Which of 12 crystals of space group Pm that contain nitrogen has a shear modulus of 62 GPa, within 4 GPa? The shear modulus is calculated with MACE-MPA-0 in MACE, one candidate at a time. Previous calculations provide the formation energy for all candidates:

| candidate | formation energy (eV/atom) |
|---|---|
| Ti2Nb2CN | -0.8758 |
| Ti2V2CN | -0.8779 |
| NbMo2CN2 | -0.3534 |
| Y3Sc4InN8 | -1.5539 |
| Hf2Si3GeN8 | -0.9688 |
| Ga3In3As4N2 | -0.1087 |
| Ti2Ta2CN | -0.8733 |
| ZrHfTi4N6 | -1.7420 |
| NbVCN | -0.5559 |
| NbW2CN2 | -0.2964 |
| AlGa3P2N2 | -0.4135 |
| TiNbWN3 | -0.9718 |

Previous results for crystals of space group Pm that contain nitrogen suggest a link: a higher formation energy mostly comes with a lower shear modulus. The choice of candidates follows this.

1. The search starts with ZrHfTi4N6, which gives 137 GPa.
2. Too high. The search moves to a higher formation energy and takes Ti2Ta2CN (-0.8733 eV/atom). Its result is 90 GPa.
3. Joining the last two results by a straight line suggests a formation energy of about -0.3558 eV/atom. NbMo2CN2, at -0.3534 eV/atom, is the nearest remaining candidate and gives 61 GPa.

This is the crystal the search was aiming for.